To find which of 11 crystals of two elements reaches a band gap of 5.839 eV to within 0.200 eV, candidates were calculated in turn using PBE+D3 as implemented in GPAW. All calculations start from geometries that had been relaxed with PBE. For all candidates, the mean atomic mass is known beforehand, as shown below.

<table>
<tr><th>candidate</th><th>mean atomic mass (u)</th></tr>
<tr><td>ZnSe (wurtzite)</td><td>72</td></tr>
<tr><td>SiO2 (P3_221)</td><td>20</td></tr>
<tr><td>SiC (P6_3mc)</td><td>20</td></tr>
<tr><td>MgO (rock salt)</td><td>20</td></tr>
<tr><td>ZnO (wurtzite)</td><td>41</td></tr>
<tr><td>Li3Ag (Fm-3m)</td><td>32</td></tr>
<tr><td>Sn3P4 (P6_3/m)</td><td>69</td></tr>
<tr><td>In2Au3 (P-3m1)</td><td>164</td></tr>
<tr><td>GaP (zinc blende)</td><td>50</td></tr>
<tr><td>Si3N4 (Fd-3m)</td><td>20</td></tr>
<tr><td>SiO2 (P4_12_12)</td><td>20</td></tr>
</table>

For crystals of two elements, earlier calculations indicate that the band gap is mostly smaller where the mean atomic mass is higher. The search made use of this.

For In2Au3, the first crystal calculated, the band gap is 0.000 eV. As the value is below the target, GaP is chosen next for its lower mean atomic mass of 50 u, and it gives 1.629 eV. Since the value falls short of the target, the next candidate is SiO2 (P3_221), whose mean atomic mass is lower at 20 u. Its result is 5.781 eV. Its result meets the target of 5.839 eV within the tolerance, which identifies it as the crystal sought.